Out of 10 crystals of space group R3m, which one has a longitudinal speed of sound of 4.7 km/s, to within 0.1 km/s? I calculated the candidates one by one with SevenNet-l3i5 in SevenNet 0.13.0. The mean nearest-neighbour distance values below come from earlier calculations, one for each candidate.

| candidate | mean nearest-neighbour distance (Å) |
|---|---|
| TiWCN | 2.13 |
| AlAgAu | 2.66 |
| Al2GaIn2P5 | 2.41 |
| CdPbSeS | 2.86 |
| Zn7SeS6 | 2.37 |
| MgRuN2 | 1.93 |
| HfVCN | 2.15 |
| SrHfO2F2 | 2.19 |
| Pt2Ru2SiGe | 2.46 |
| Mg3AlGaO6 | 1.96 |

To choose the next candidate, it helps that for crystals of space group R3m a larger mean nearest-neighbour distance has mostly gone with a lower longitudinal speed of sound in earlier results.

1. I started with CdPbSeS, whose longitudinal speed of sound comes out as 3.2 km/s.
2. Too low, so the next choice is AlAgAu, whose mean nearest-neighbour distance is smaller at 2.66 Å. The result is 3.5 km/s.
3. That is too low, so the next candidate should have a smaller mean nearest-neighbour distance: Al2GaIn2P5, with 2.41 Å. It gives 5.5 km/s.
4. Drawing a straight line through the last two points, the target corresponds to a mean nearest-neighbour distance near 2.51 Å. The nearest remaining crystal is Pt2Ru2SiGe (2.46 Å), which gives 4.7 km/s.

That is within tolerance, so this crystal is the answer to the search.